Which strain along [0001] under uniaxial stress gives Hg8Se3S5 (P3m1) a mean nearest-neighbour distance of 2.548 Å, within 0.001 Å? To find out, we calculate the mean nearest-neighbour distance with Stillinger-Weber in LAMMPS at several settings. The choice is restricted to -0.8, 0, +0.8 and +1.6 %, since these are the only settings at which a run can be made.

Starting at 0 %, we find 2.553 Å. So far the value is too high. Physics gives a clear hint here: stretching a crystal usually moves its atoms apart. Following that hint, we move to -0.8 % and obtain 2.548 Å. This result lies within the tolerance, which completes the search.